Finding the biaxial strain in the (0001) plane at which BAs (wurtzite) reaches a given density

For BAs (wurtzite), the biaxial strain in the (0001) plane was sought at which the density equalled 5.115 g/cm³ to within 0.008 g/cm³. The runs used CHGNet 0.3.0 in the chgnet package. The set of settings at which runs could be made was restricted to -2, -1, 0, +1 and +2 %.

A first calculation was made at 0 %. The result was 5.062 g/cm³. The run left the value too low. As stretching a crystal usually lowers its density, the setting was moved to -1 %, and the result was 5.092 g/cm³. Following a straight line through the last two points, the target was expected at about -1.8 %. The next run, at -2 %, gave 5.130 g/cm³. The search ended without a setting that met the tolerance. The target of 5.115 g/cm³ lay between the results for the neighbouring settings -2 % and -1 %, but neither was close enough. The closer of the two was -2 %, with 5.130 g/cm³. A straight line between the two results reached the target at about -1.6 %.